We determine, with PBEsol calculations in VASP 6.6.1, the biaxial strain in the (10-10) plane that brings the volume per atom of Mg2SiO4 (P-3m1) to 10.29 Å³ within 0.04 Å³. The available settings are limited to -3, -1.5, 0, +1.5 and +3 %.

At +1.5 %, the first run yields 10.65 Å³. It is known that stretching a crystal usually gives it more volume. With the value so far too high, the search moves to −1.5 %, which yields 10.28 Å³.

At −1.5 % the value is 10.28 Å³, which meets the target of 10.29 Å³. The search took two runs. By interpolation, the setting for exactly 10.29 Å³ is about −1.42 %.